Target: a minimum direct gap of 0.973 eV for W3MoSe8 (P-6m2), tolerance 0.006 eV. Variable: strain along [11-20] under uniaxial stress. Calculations: LDA+SOC in GPAW. Structures: relaxed in advance with rev-vdW-DF2, not with the method used for these values. Only the settings 0, +1, +2 and +3 % can be run.

The first run, at 0 %, gives 1.044 eV. Result of the first run, made at an extreme setting: too high. This leaves settings on one side only. +2 % is run next and gives 0.972 eV. This meets the target. Final setting: +2 %. Final value: 0.972 eV. Runs used: two runs.